We have 11 crystals of space group R-3m. We want one whose band gap is 2.719 eV, give or take 0.100 eV. The band gap comes from HSE06 calculations in VASP, one crystal after another.

Each candidate's mean nearest-neighbour distance has been calculated before. The values are listed below.

| candidate | mean nearest-neighbour distance (Å) |
|---|---|
| ZnSnN2 | 2.2157 |
| CuInS2 | 2.2616 |
| BaSiF6 | 1.8357 |
| GaCuS2 | 2.2217 |
| LiInS2 | 2.6374 |
| AlCuO2 | 1.8765 |
| Mg2AlGa3O8 | 1.9483 |
| Li4IN | 2.1511 |
| ScCuSe2 | 2.3760 |
| KN3 | 1.6000 |
| ZnSiN2 | 1.9806 |

Among crystals of space group R-3m, earlier results link mean nearest-neighbour distance and band gap: those with a larger mean nearest-neighbour distance mostly have a smaller band gap. This helps us pick.

The first candidate is ScCuSe2. Its band gap comes out at 2.000 eV. Below the target. Next candidate: CuInS2, with a smaller mean nearest-neighbour distance of 2.2616 Å. Result: 2.186 eV. A straight line through the last two results puts the target at a mean nearest-neighbour distance of about 1.9338 Å. Of the remaining candidates, Mg2AlGa3O8 comes nearest (1.9483 Å). It gives 5.359 eV. From a straight line through the two most recent points, a mean nearest-neighbour distance of about 2.2090 Å is expected to meet the target. Among those left, ZnSnN2 (2.2157 Å) is nearest, and its result is 1.972 eV. A straight line through the last two results reaches the target at a mean nearest-neighbour distance near 2.1567 Å. The closest candidate still left is Li4IN (2.1511 Å), which gives 2.670 eV. So this is the crystal we were looking for.